The aim is to identify, among 15 crystals of space group R-3m, one with a mean nearest-neighbour distance of 2.65 Å (within 0.04 Å), calculating candidates one after another with PBE in CP2K 2026.2.

The table that follows gives the mean atomic mass of each candidate, known in advance.

```
candidate  mean atomic mass (u)
CoPtO2                     71.5
ZnGeN2                     41.5
RuW                       142.5
B13C2                      11.0
Li3AgSe2                   47.8
ZrMoGe2                    83.1
ZnHg                      133.0
NaRhO2                     39.5
Ti4WC5                     43.5
Zr5Al2C3                   54.6
Ga4C                       58.2
TaVC2                      64.0
ScCuTe2                    90.9
Zr3Hf2N5                   70.1
RuMo                       98.5
```

For crystals of space group R-3m, earlier results indicate that the mean nearest-neighbour distance is mostly larger where the mean atomic mass is higher. This relation was used to choose candidates. First in line is NaRhO2, yielding 2.18 Å. Since the value falls short, a candidate with a higher mean atomic mass comes next. That is ScCuTe2 (90.9 u), which gives 2.90 Å. Joining the last two results by a straight line gives an estimated mean atomic mass of about 73.1 u, and CoPtO2, with 71.5 u, is the closest candidate left. Its result is 1.94 Å. A linear estimate from the last two results places the target near a mean atomic mass of 85.8 u, so ZrMoGe2, at 83.1 u the closest among those left, is calculated next. It yields 2.63 Å. This matches 2.65 Å within the tolerance, and the search ends with this crystal.